**A search among crystals that contain barium for a chosen minimum direct gap**

My question here is which of 10 crystals that contain barium reaches a minimum direct gap of 4.8 eV, with a tolerance of 0.3 eV. I answered it by calculating candidates one after another with GLLB-SC in GPAW 26.7.0. The crystal structures used here had previously been relaxed with PBEsol.

To guide the search, I use the mean atomic mass, which is known for all candidates and given below.

```
candidate          mean atomic mass (u)
BaCaF4 (R-3m)                     42.23
BaBrF (P4/nmm)                    78.74
BaTeSe (Cc)                      114.63
BaZn2P2 (P-3m1)                   66.01
BaCa2As2 (Cmc2_1)                 73.47
BaMg2Bi2 (P-3m1)                 120.78
Ba2TiSnO6 (Amm2)                  53.72
BaHI (P4/nmm)                     88.41
BaClF (P4/nmm)                    63.93
BaSrZrHfO6 (Pmmm)                 59.07
```

Among crystals that contain barium, a higher mean atomic mass has mostly gone together with a smaller minimum direct gap in earlier results, and I let this guide my choice.

For BaBrF, the first candidate, I obtain 8.3 eV. Since the value exceeds the target, the next candidate should have a higher mean atomic mass. I chose BaTeSe (114.63 u) and obtained 1.2 eV. On a linear estimate, the target corresponds to a mean atomic mass of about 96.43 u. Among the candidates not yet tried, BaHI is closest with 88.41 u. Its result is 4.7 eV. This crystal is the one sought, and three runs were enough to find it.